Our question concerns HfC (zinc blende): what thickness of a film with (110) faces brings its mean nearest-neighbour distance to 2.109 Å, give or take 0.004 Å? To find out, we run PBE calculations in VASP 6.6.1. For this task, the runs have been set up at 3.6, 7.1, 10.7 and 14.3 Å and at no other settings.

We begin with a run at 3.6 Å, which gives 2.064 Å. Run one took an extreme setting and fell short. Settings on one side are all that is left. Trying 10.7 Å gives 2.132 Å.

Since the results at 3.6 Å and 10.7 Å bracket the target, the next run is at 7.1 Å, in between, and gives 2.110 Å. Since the value now falls within the tolerance, no further runs are needed, and the search finishes after three runs.